**Screening of films that contain tin by work function**

Which of 11 films that contain tin has a work function of 4.104 eV, within 0.040 eV? The work function is calculated with PBEsol in CP2K, one candidate at a time. The table below lists the mean nearest-neighbour distance for each candidate, as obtained in earlier calculations.

| candidate | crystal structure | film | mean nearest-neighbour distance (Å) |
|---|---|---|---|
| AuSn(10-10) | – | 8 Å, Sn at the surface | 2.7950 |
| SnSb(001) | rock salt | 15.2 Å | 3.0103 |
| Sn3Pb2Sb5(100) | – | 15 Å, Pb at the surface | 3.0623 |
| NiCuAgSn(100) | Pmn2_1 | 4.3 Å | 2.5225 |
| Ag4Au3Sn8(001) | – | 10 Å, Ag at the surface | 2.7533 |
| SnPbTeS(100) | Pmmn | 6.5 Å | 2.8714 |
| SiSn(11-20) | NiAs type | 3.8 Å | 2.7795 |
| In2Ag2Sn(0001) | – | 12 Å, Sn at the surface | 2.8472 |
| AgAu2Sn(10-10) | – | 8 Å, Ag at the surface | 2.7173 |
| CuAu2Sn(10-10) | – | 8 Å, Cu at the surface | 2.6034 |
| VSn2(010) | Fddd | 9.5 Å | 2.6440 |

The selection was guided by earlier results for films that contain tin, according to which those with a larger mean nearest-neighbour distance mostly have a smaller work function.

1. First run, NiCuAgSn(100): work function 4.387 eV.
2. The value exceeds the target. A larger mean nearest-neighbour distance is chosen, that of VSn2(010) (2.6440 Å), giving 4.177 eV.
3. From a straight line through the latest two points, a mean nearest-neighbour distance of about 2.6862 Å is expected. AgAu2Sn(10-10) (2.7173 Å) is calculated next: 4.574 eV.
4. Departure from the rule of thumb at AgAu2Sn(10-10): the result moved away from the target. More than the mean nearest-neighbour distance is involved. The search is continued. Since the result is too high, SnPbTeS(100) follows, its mean nearest-neighbour distance being larger at 2.8714 Å. It gives 4.102 eV.

This crystal is the one sought, and the search ends here.